Among 13 crystals that contain barium, we seek a transverse speed of sound of 2.844 km/s, allowing a deviation of 0.100 km/s. Calculations with PBE in VASP proceed one candidate at a time. The table below gives the known mean atomic mass of each candidate.

```
candidate           mean atomic mass (u)
Ba2Te3 (I4_1md)                   131.49
Ba2PbO4 (I4/mmm)                   77.98
Ba2TiNbO6 (P4/mmm)                 51.14
BaSrCl4 (P4/mmm)                   61.12
Ba3PbSe4 (Pm-3m)                  116.88
BaMg2As2 (P-3m1)                   67.16
Ba3CdF8 (Pm-3m)                    56.37
Ba3CaBr8 (Pm-3m)                   90.94
BaHg (CsCl type)                  168.96
Ba2SnO4 (I4/mmm)                   65.34
BaSrHf2O6 (Cmmm)                   67.79
Ba2LuNbO6 (Fm-3m)                  63.85
BaSrZrTiO6 (Pmmm)                  46.00
```

The choice of the next candidate follows a trend seen in earlier results for crystals that contain barium: a higher mean atomic mass mostly comes with a lower transverse speed of sound.

For BaHg, our first candidate, the calculation yields 1.309 km/s.

Too low a value calls for a lower mean atomic mass. With 116.88 u, Ba3PbSe4 fits, and its calculation yields 1.948 km/s.

The value lies below the target. We therefore choose Ba3CaBr8, with a lower mean atomic mass of 90.94 u, and obtain 1.270 km/s.

Here Ba3CaBr8 departs from the expected trend and moves away from the target, so more than the mean atomic mass matters. The search continues. We are below the target and move to BaSrZrTiO6, whose mean atomic mass of 46.00 u is lower. This gives 4.095 km/s.

From a linear estimate through the last two points, the target requires a mean atomic mass near 65.90 u. The nearest remaining candidate is Ba2SnO4, at 65.34 u, which gives 2.845 km/s.

Here the result agrees with the target of 2.844 km/s, which identifies this crystal as the one sought.